This section searches 13 crystals of space group R3m for a crystal with a minimum optical phonon frequency of 33.5 cm⁻¹, to within 4.0 cm⁻¹. Each candidate in turn is calculated in UPET with PET-OMat-S.

The table that follows lists the bulk modulus of each candidate, taken from earlier calculations.

```
candidate  bulk modulus (GPa)
Ti2Al2Cu                98.63
GdYPt2Pb2               79.48
Ta3Mn3Al2              158.65
GaInBiAs                40.74
Hf3V2CN4               235.57
Si4Ge5Sn                64.01
Y2Ni2BiSb               83.03
Hf2Ti2CN3              249.45
Al2GaB2N5              222.87
Si9Sn                   76.90
ZnTlAsSe                44.06
ZrNbSiGe               126.50
ZrTaSiC                166.43
```

For crystals of space group R3m, earlier results link a higher bulk modulus to a higher minimum optical phonon frequency in most cases. The choice of the next candidate follows this rule.

For Hf3V2CN4, the first candidate, the calculation gives 79.2 cm⁻¹. Above the target as it is, this result calls for a crystal with a lower bulk modulus. The choice falls on Ta3Mn3Al2, with 158.65 GPa, which gives 86.2 cm⁻¹. Here the rule of thumb fails, as the value for Ta3Mn3Al2 has moved away from the target. Other factors besides the bulk modulus must play a part, and further candidates are needed. Since the value exceeds the target, the search moves to ZnTlAsSe, whose bulk modulus of 44.06 GPa is lower. Its result is 35.5 cm⁻¹. This crystal is the one sought, and the search ends after three runs.